# On the pressure required for a given lattice parameter c of GaBSbAs (R3m)

At what pressure does the lattice parameter c of GaBSbAs (R3m) reach 24.7350 Å, to within 0.0500 Å? This question is addressed here by calculations with PET-OMAD-S in UPET. The set of settings at which calculations were possible is limited to 0, 2.5, 5 and 7.5 GPa.

The starting point is 0 GPa, for which the calculation returns 25.1696 Å.

At this stage the result is too high. It is known that pressure usually shortens the lattice parameters, and the search therefore moves to 5 GPa. This setting gives 24.4355 Å.

Drawing a straight line through the two most recent results suggests about 3.0 GPa. The run is therefore made at 2.5 GPa, the nearest available setting, and yields 24.7499 Å.

The target is thus reached within the tolerance, and the search ends here.